**Matching a required minimum direct gap among crystals of space group P1**

Among 12 crystals of space group P1, which one reaches a minimum direct gap of 2.809 eV within 0.100 eV? PBEsol calculations in VASP 6.6.1 test one candidate at a time. Known values of the mean atomic mass for all candidates:

| candidate | mean atomic mass (u) |
|---|---|
| Mg4HfSi2SnN8 | 35 |
| GePbSeS3 | 76 |
| K2Li8TaNbO10 | 26 |
| ZrHf2TiO8 | 52 |
| Mg3CdSi2Ge2N8 | 31 |
| Al5Ga3As8 | 59 |
| Ta3NbO10 | 57 |
| Ga6Sb2As3P | 76 |
| ScAlGa2O6 | 31 |
| Al3Ga5N8 | 34 |
| Mg4SiGeSn2N8 | 34 |
| YSc2GaN4 | 38 |

The search is guided by a trend seen in earlier results for crystals of space group P1: where the mean atomic mass is higher, the minimum direct gap is mostly smaller.

The calculation for Al3Ga5N8 comes first and yields 2.672 eV.

The value is too low. With a lower mean atomic mass of 31 u, Mg3CdSi2Ge2N8 is next and gives 2.808 eV.

Its result meets the target of 2.809 eV within the tolerance, and the search among the crystals ends.